Calculations with PET-OMAD-S in UPET are used to identify the biaxial strain in the (001) plane that brings the volume per atom of Cd4SeS3 (C2/m) to 20.017 Å³, within 0.020 Å³. The set of permitted settings comprises -1.5, -1, -0.5 and 0 % and nothing beyond these.

The starting point is 0 %, which gives 20.374 Å³. It is known that stretching a crystal usually gives it more volume. As the value at this stage is too high, the search proceeds to -0.5 %, which gives 20.254 Å³.

According to a linear estimate from the last two runs, the target lies at about -1.49 %. The calculation is carried out at -1.5 %, the nearest available setting, and produces 20.024 Å³. The target is thereby reached within the tolerance, and the search closes after three runs.